My aim was to find the thickness of a film with (11-20) faces for which the band gap of ZnCdSe2 (P3m1) comes to 1.985 eV with an accuracy of 0.020 eV. I did this with PBE in GPAW 26.7.0. The atomic positions and cell shapes come from a relaxation that I had done before with r2SCAN. The settings available to me were 6.2, 8.2, 10.3 and 12.4 Å, and no others.

At 12.4 Å, where I began, the value came out as 1.487 eV.

The starting setting was already at the limit of the range, and the value was too low, so only one direction was left to search. The run with 8.2 Å gave 1.817 eV.

That step was in the right direction, though not large enough, so I kept going to 6.2 Å. There I got 1.975 eV.

That is close enough to the target of 1.985 eV, and the search ended after three runs.

I have collected every run in the following table, keeping the order in which they were done.

<table>
<tr><th>thickness (Å)</th><th>band gap (eV)</th></tr>
<tr><td>12.4</td><td>1.487</td></tr>
<tr><td>8.2</td><td>1.817</td></tr>
<tr><td>6.2</td><td>1.975</td></tr>
</table>